# Adjusting biaxial strain in the (001) plane to reach a target minimum direct gap in Zr3Hf2O10 (I4/mmm)

Calculations at the PBE level in SIESTA are used here to find at which biaxial strain in the (001) plane the minimum direct gap of Zr3Hf2O10 (I4/mmm) equals 3.05 eV, within 0.03 eV. We can run the calculations at 0, +1, +2 and +3 %, and at no other settings.

A first run at 0 % comes out at 3.43 eV. Starting from an end setting gave a result that is too high. The search therefore proceeds in the one direction left open, to +1 %, where the result is 3.23 eV. Using a straight line through the two latest results gives about +1.9 %, and the run at +2 %, the nearest setting, gives 3.04 eV. Here the result falls within the tolerance around the target 3.05 eV, and the search ends.